The aim is to find the pressure at which SrMgHfTiO6 (F-43m) has a volume per atom of 11.91 Å³, to within 0.02 Å³. Calculations were carried out with PBEsol in VASP 6.6.1. Calculations are available only at 0, 2, 4 and 8 GPa.

Starting at 0 GPa, the calculation returns 12.39 Å³.

So far the value is too high. It is known that pressure lowers the volume per atom. The search therefore continues with 2 GPa, and the result is 12.26 Å³.

A linear estimate from the last two results places the target near 7.4 GPa, so the next run is made at 8 GPa, yielding 11.91 Å³.

This agrees with the target of 11.91 Å³ within the tolerance, and the search ends after three runs.